For SiGeO4 (Cmmm), the biaxial strain in the (001) plane is sought at which the minimum direct gap comes to 4.748 eV (within 0.020 eV). Calculations with HSE06@PBE in GPAW were used for this. All structures were relaxed with PBEsol before these calculations were carried out. It should be kept in mind that calculations are possible at 0, +0.8, +1.6 and +2.4 % and at no other settings.

The initial run was done at 0 % and yields 5.044 eV. The first run was made at an extreme of the available settings, and its result was too high. Only settings on one side therefore remain, so +0.8 % was tried next. This gave 4.934 eV. A straight line through the last two runs reaches the target at about +2.15 %. The nearest available setting is +2.4 %, which gives 4.736 eV. This falls within the tolerance, so the search is complete after three runs.